Which of 12 crystals of space group Pmmm has a Debye temperature of 380.23 K, within 20.00 K? We calculate the Debye temperature of one candidate at a time with PBEsol in VASP 6.6.1. Earlier work has calculated the volume per atom for all candidates. The table lists them.

```
candidate  volume per atom (Å³)
LiLaCdP2                  19.15
CoNiRu2                   11.84
KNaTaNbO6                 12.49
HfTiB4                     9.11
SrCaAsCl                  27.55
YZrB4                     10.90
AlCuRh                    15.71
YSc3In2N6                 12.23
Ta3Al5                    16.00
CoNiW2                    12.84
Zr2CN                     12.30
CoIrRuW                   13.22
```

Earlier data on crystals of space group Pmmm suggest that the volume per atom and the Debye temperature move apart: a larger volume per atom mostly comes with a lower Debye temperature. The choice of candidates follows this.

1. The search starts with CoNiW2. Its Debye temperature is 411.59 K.
2. Since the value lies above the target, we choose AlCuRh for its larger volume per atom, 15.71 Å³. Its result is 372.63 K.

The result meets the target of 380.23 K, so this crystal is the answer.